## A search among crystals of space group P3m1 for a given effective hole mass

It is asked which of 11 crystals of space group P3m1 has an effective hole mass of 0.715 mₑ, within 0.040 mₑ. The effective hole mass is calculated with PBEsol in VASP 6.6.1 for one candidate at a time.

From earlier calculations, the band gap is known for each of the candidates. The table below gives these values.

```
candidate   band gap (eV)
Al6Sb3As2P           0.41
Al2GaP3              1.43
Mg8Se3S5             2.59
Mg7CdTe2S6           0.70
LaLu3O6              3.84
Mg8SeS7              2.68
Mg7HgTe2S6           0.40
Mg3Pb3SeS5           0.47
LuYAl2O6             2.93
ZnHgPbS3             0.69
Al4Ga4AsP7           1.06
```

The choice is guided by a trend seen in earlier results for crystals of space group P3m1: among them, a larger band gap mostly goes with a larger effective hole mass.

A value of 0.420 mₑ results for ZnHgPbS3, the first candidate. The value is too low. The next candidate is therefore Al2GaP3, whose band gap is larger, at 1.43 eV, and for which 0.285 mₑ is obtained. The calculation for Al2GaP3 leads away from the target, contrary to the rule of thumb. Other factors besides the band gap must be involved, and the search is resumed. A crystal with a larger band gap is needed because the last value is too low. The choice falls on LuYAl2O6 (band gap 2.93 eV), which gives 1.245 mₑ. To lower the result, a crystal with a smaller band gap is required, and Mg8Se3S5, with 2.59 eV, is selected. It gives 0.735 mₑ. The target of 0.715 mₑ is met within the tolerance, and the search among the crystals ends here.